The question addressed was which of 16 films with (11-20) faces attains an ionisation energy of 4.05 eV, within 0.20 eV. The ionisation energy was calculated successively for single candidates, using r2SCAN+D3(BJ)-ATM with the unnamed plane-wave code. From earlier calculations, the following values of mean nearest-neighbour distance are available for the candidates.

| candidate | crystal structure | film | mean nearest-neighbour distance (Å) |
|---|---|---|---|
| KSrCO3F(11-20) | P-6m2 | 5.2 Å | 1.8215 |
| Ga2SbAs(11-20) | P3m1 | 6.3 Å | 2.4816 |
| Sc6TeO12(11-20) | R-3 | 9.2 Å | 1.9616 |
| RbSbF6(11-20) | R-3 | 15.5 Å | 2.0201 |
| Ca2NCl(11-20) | R-3m | 5.4 Å | 2.4169 |
| LaYO3(11-20) | P-3m1 | 5.6 Å | 2.2347 |
| CsCd4P3(11-20) | R-3m | 8.7 Å | 2.6870 |
| AlGaInP3(11-20) | P3m1 | 9.9 Å | 2.3670 |
| AlInSbAs(11-20) | P3m1 | 19.7 Å | 2.5421 |
| LiTaO3(11-20) | R3c | 10.4 Å | 1.8868 |
| RbBrO3(11-20) | R3m | 12.3 Å | 1.9170 |
| Ga2SbP(11-20) | R3m | 6.2 Å | 2.4154 |
| ZnAlPS(11-20) | R3m | 17.2 Å | 2.2995 |
| MgZnO2(11-20) | R-3m | 6.0 Å | 1.9902 |
| GaInF6(11-20) | R-3 | 12.9 Å | 1.8880 |
| In4CdSb4S(11-20) | R3m | 4.5 Å | 2.6835 |

Since, for films with (11-20) faces, a larger mean nearest-neighbour distance has mostly been accompanied by a lower ionisation energy in earlier results, candidates are chosen with this in view.

The first candidate was RbBrO3(11-20), for which an ionisation energy of 6.89 eV was obtained.

Since the last result was too high, a candidate with a larger mean nearest-neighbour distance was taken. For AlGaInP3(11-20) (2.3670 Å), 5.61 eV was obtained.

The value exceeds the target. Accordingly, AlInSbAs(11-20), whose mean nearest-neighbour distance is larger at 2.5421 Å, was calculated next and yielded 5.02 eV.

A result above the target was obtained, so CsCd4P3(11-20) was selected, having a larger mean nearest-neighbour distance of 2.6870 Å. The calculation gave 4.16 eV.

The target of 4.05 eV is thus met within the tolerance, and the search is concluded after four runs.